The aim is to find, among 14 crystals of two elements, one with a volume per atom of 35.31 Å³, to within 0.90 Å³. The volume per atom is calculated with PBEsol in VASP, one candidate at a time. The candidates are listed below with their mean atomic mass, which is already known.

| candidate | structure | mean atomic mass (u) |
|---|---|---|
| InP3 | R-3m | 51.94 |
| GeSn2 | fluorite | 103.35 |
| RbZn | Fd-3m | 75.42 |
| LaSb | rock salt | 130.34 |
| ZrH2 | fluorite | 31.08 |
| SnO2 | R-3m | 50.24 |
| Sc3Al | P4/mmm | 40.46 |
| HfN | Cmcm | 96.25 |
| HfRu | CsCl type | 139.78 |
| RbBi2 | cubic Laves | 167.81 |
| MoS2 | CdI2 type | 53.36 |
| MoS2 | P-3m1 | 53.36 |
| WS2 | CdI2 type | 82.65 |
| CaO | CsCl type | 28.04 |

In crystals of two elements, as earlier results show, a larger volume per atom mostly accompanies a higher mean atomic mass. The search uses this as a guide. Candidate one is MoS2 (CdI2 type): 17.57 Å³. The last result is too low, so a crystal with a higher mean atomic mass comes next: HfRu, at 139.78 u. It gives 16.43 Å³. Against the rule of thumb, HfRu lands further from the target. The mean atomic mass alone does not decide the outcome, and the search goes on. As the value is below the target, RbBi2 is chosen next for its higher mean atomic mass of 167.81 u. It yields 35.89 Å³. The result is close enough to the target, and the search among crystals stops here.